For YNi2B2C (I4/mmm), the pressure is varied until the calculated lattice parameter c equals 10.332 Å within 0.008 Å. All runs use PET-OMat-S in UPET 0.3.1. Only the following settings can be evaluated: 0, 3, 6 and 9 GPa.

The search begins at 0 GPa, which gives 10.440 Å.

With the result too high, the next setting is chosen on the side indicated by physics: pressure usually shortens the lattice parameters. The run at 6 GPa returns 10.328 Å. This is within the tolerance of the target, and the search ends.